Which of the crystals that contain germanium has the wanted density

Here are 13 crystals that contain germanium. We want one whose density comes to 9.033 g/cm³, within 0.200 g/cm³. Candidates are calculated one after another with PET-OMat-S in UPET.

Each candidate comes with a known mean atomic mass:

| candidate | structure | mean atomic mass (u) |
|---|---|---|
| V4GeS8 | F-43m | 41.0 |
| Ni3IrSi2Ge2 | Pm | 71.2 |
| Si2GeC3 | Cm | 27.5 |
| ZrCo6PtGe5 | P-6m2 | 77.2 |
| LaCdGe | P-6m2 | 108.0 |
| Ni6Si5Ge | Pmm2 | 47.1 |
| SiGeSnN4 | Cm | 39.4 |
| Ni2PtRuSi2Ge2 | Pm | 76.9 |
| InAg4Ge | P-6m2 | 103.2 |
| CoNi2Si2Ge | Pm | 50.9 |
| Si9Ge2Sn3 | R3m | 53.9 |
| Ni2Pt2Si3Ge | P4mm | 83.1 |
| Si8Ge3Sn2C3 | P3m1 | 44.8 |

The choice of candidates draws on a trend seen in crystals that contain germanium. There, a higher mean atomic mass mostly goes with a higher density. First up is SiGeSnN4, with a result of 6.090 g/cm³. This is below the target. A candidate with a higher mean atomic mass should help, and Ni3IrSi2Ge2 has one, at 71.2 u. Its result is 8.713 g/cm³. Following a straight line through the last two points leads to a mean atomic mass of about 75.1 u. Among the remaining crystals, Ni2PtRuSi2Ge2 is closest, at 76.9 u. It yields 8.984 g/cm³. This crystal is the one the search was looking for.